# The biaxial strain in the (010) plane that gives Nb4As3P (C2) a chosen strain normal to the plane

The question here is at which biaxial strain in the (010) plane the strain normal to the plane of Nb4As3P (C2) reaches 0.7 %, within 0.2 %. It is answered with PET-MAD-S 1.6+D3(BJ) calculations in UPET 0.3.1. Calculations for this entry are available only at -1.6, -0.8, +0.8 and +1.6 %.

Starting at +0.8 %, the calculation gives -0.8 %.

So far the result is too low. It is known that a crystal that is stretched in a plane usually gets thinner across it, so -0.8 % is the natural next step, and it gives 0.8 %.

With this the result falls inside the tolerance, so no further runs are needed.

If one interpolates between the runs, the point where the value is exactly 0.7 % lies near -0.700 %.